Among 8 crystals of space group Cmc2_1 that contain nitrogen, one is sought whose static permittivity is 12.24 within 0.20. Calculations with PBE in VASP are run on one candidate after another. We have the minimum direct gap for all candidates from earlier calculations. They are listed here.

```
candidate,minimum direct gap (eV)
Al3PN2,2.610
Hf2N2O,3.380
Si2N2O,4.920
Ti2N2O,2.131
ScAl2N3,2.968
Al2BN3,4.883
Al2GaN3,3.247
Al2InN3,2.161
```

Earlier results for crystals of space group Cmc2_1 that contain nitrogen show that those with a larger minimum direct gap mostly have a lower static permittivity. We use this to choose the next candidate.

1. Candidate one is Al2GaN3, which gives 9.37.
2. Since the result is too low, we turn to Ti2N2O, which has a smaller minimum direct gap (2.131 eV). It gives 12.05.

Found it after two runs. The search ends.